# Finding the isotropic strain that gives SiC (wurtzite) the wanted shortest interatomic distance

I want to know at which isotropic strain the shortest interatomic distance of SiC (wurtzite) comes to 1.859 Å, within 0.003 Å. To find out, I run LDA calculations in the unnamed code. I can only run the calculation at the following settings: -3, -2.4, -1.8, -1.2, -0.6 and 0 %.

A run at 0 % comes first, and it yields 1.871 Å. My result is too high at this point. Since stretching the lattice lengthens the bonds, the next setting should be -0.6 %. It gives 1.860 Å. This is within the tolerance, so the search ends here.